To see where the mean nearest-neighbour distance of TaW6 (C2/m) comes to 2.6761 Å within 0.0030 Å, I varied the biaxial strain in the (001) plane and calculated each case with r2SCAN in the unnamed plane-wave code. Of all the settings, only -3.6, -2.4, -1.2 and 0 % are open to me for runs.

I started at 0 % and got 2.7397 Å. The last result was too high, and since stretching a crystal usually moves its atoms apart, -1.2 % was the sensible next setting. That run gave 2.7238 Å. The last step went the right way but not far enough, so I went on to -2.4 %. It gave 2.6996 Å. Following a straight line through the last two results, I expected the target near -3.6 %. So I tried -3.6 %, the nearest setting, and got 2.6765 Å. Close enough to the target, so I stopped here.